At what strain along [010] under uniaxial stress does the transverse strain of Sr2CaTi3O9 (Cmmm) come to -0.46 %? A result within 0.05 % is accepted, and each run is made with rigid-ion Morse in LAMMPS. Only a limited set of settings is available for the calculations, namely -2, -1, +1 and +2 %.

A starting value of -0.24 % is obtained at +1 %. The next setting is fixed by the observation that a crystal that is stretched in one direction usually shrinks across it. As the present value is too high, the run is made at +2 %. It gives -0.47 %. The target of -0.46 % is thus met within the tolerance, and the search is complete after two runs.